The search concerned Ce2ZrCoO6 (Fm-3m): at which pressure would its density be 7.007 g/cm³, within 0.020 g/cm³? It was carried out with SevenNet-l3i5 in SevenNet 0.13.0. No settings other than 0, 3, 6, 9 and 12 GPa could be used for the runs.

The first run, at 0 GPa, gave 6.837 g/cm³.

The current result was too low. As pressure raises the density, the setting was moved to 6 GPa, where the value came out at 7.003 g/cm³. Since the value was within the tolerance, the search concluded, having required two runs in all.